## Target ionisation energy in films with (110) faces

Which of 11 films with (110) faces has an ionisation energy of 6.54 eV within 0.20 eV? Candidates calculated in turn with RPBE using SIESTA. Structures relaxed beforehand with PBEsol.

Band gap for each candidate, from earlier calculations:

```
candidate,crystal structure,film,band gap (eV)
ScPO4(110),I4_1/amd,7.0 Å,4.11
YSc2N3(110),I4/mmm,4.6 Å,0.37
BaZnF4(110),Cmc2_1,8.0 Å,5.32
Si3Ge2(110),C2/m,"7.7 Å, H-capped",1.61
ScN(110),rock salt,9.5 Å,0.43
TiO2(110),C2/m,10.7 Å,2.78
SiO2(110),–,"9 Å, O at the surface",3.43
ReMoTe2S2(110),Imm2,10.0 Å,0.20
AlN(110),zinc blende,6.2 Å,2.63
BN(110),zinc blende,8.9 Å,2.35
ZrHfO4(110),I4_1/a,3.6 Å,3.73
```

For films with (110) faces, earlier results give a trend: where the band gap is larger, the ionisation energy is mostly higher. The choice of candidates follows this.

Run 1, YSc2N3(110): ionisation energy 2.46 eV. To bring the result up, ScPO4(110) is calculated next, with a larger band gap of 4.11 eV. It gives 7.56 eV. Linear estimate: band gap about 3.36 eV. Closest remaining candidate SiO2(110) (3.43 eV): 7.59 eV. Against the heuristic: SiO2(110) is further from the target. Band gap is not all that counts. Continuing. We are too high, which points to a crystal with a smaller band gap. With 2.35 eV, BN(110) fits, and it gives 6.53 eV. Accepted as the crystal looked for. Total: four runs.